We run SIESTA with revPBE on ZrSiGe2O8 (Cmmm) and change the biaxial strain in the (001) plane until the in-plane stress lands on -2.74 GPa, within 0.50 GPa. Here the calculations cover -1.6, -0.8, +0.8 and +1.6 % and no other settings.

At +1.6 %, our first calculation gives 4.09 GPa.

Right now we are too high. Here the physics helps: more stretching needs more tensile stress. That points us to -0.8 %, which gives -2.45 GPa. That falls inside the tolerance around the target, and we are done after two runs.